### Surface energy of NiPt (P4/mmm) as a function of thickness of a film with (110) faces

Question: at which thickness of a film with (110) faces does the surface energy of NiPt (P4/mmm) reach 1.965 J/m², within 0.006 J/m²? We answer this with SevenNet-l3i5 calculations in SevenNet. The list of possible settings is fixed: 3.8, 7.7, 11.5 and 15.4 Å. Runs at other settings are not possible.

Starting point: 3.8 Å. This gives 1.730 J/m².
Run one sat at the edge of the available settings. The value it gave was too low. So the search can only move one way from here. Next up is 11.5 Å, which gives 1.953 J/m².
The last change helped but did not reach the target. We go further, to 15.4 Å, and get 1.969 J/m².
This matches 1.965 J/m² within the tolerance. No further runs are needed.